Problem: which of 13 films with (010) faces that contain selenium has an ionisation energy of 5.651 eV, within 0.060 eV? We calculate the ionisation energy one candidate at a time, with r2SCAN in VASP. Before these calculations, all structures had been relaxed with PBEsol.

For each candidate, the band gap is known from earlier work. We list them here.

```
candidate         crystal structure                    film  band gap (eV)
PdPtSe4(010)                 P2_1/c                  11.8 Å          0.254
Sc2GeTe3Se(010)                Imm2                   8.7 Å          0.415
K3Se2Cl3O7(010)                   –  8 Å, Se at the surface          2.704
GeSnTeSe(010)                   R3m                   8.4 Å          0.745
AuSe(010)                      C2/m                   7.5 Å          0.000
Bi2Sb2Te5Se(010)                 Cm                   8.6 Å          0.807
Pb5Te3Se2(010)                 C2/m                  12.6 Å          1.190
La3B3Se2O7(010)                   –  8 Å, Se at the surface          1.903
Pb4Te2SeS(010)                 C2/m                   4.4 Å          1.623
Cd3Se2S(010)                   Imm2                  19.1 Å          1.528
BaSeO3(010)                  P2_1/m                   8.5 Å          3.965
HfPt2TeSe5(010)                  Cm                   3.8 Å          0.623
Cd5Te4Se(010)                   R3m                   4.5 Å          2.362
```

Earlier results give us a guide for films with (010) faces that contain selenium. The band gap and the ionisation energy mostly rise together in them. So a larger band gap points to a higher ionisation energy. The first candidate is K3Se2Cl3O7(010). Its ionisation energy comes out as 6.029 eV. Too high. Next comes La3B3Se2O7(010), with a smaller band gap of 1.903 eV. It yields 5.294 eV. The linear estimate gives a band gap of 2.292 eV. The best match left is Cd5Te4Se(010), at 2.362 eV. The calculation gives 5.625 eV. That is close enough to 5.651 eV. This crystal is our answer.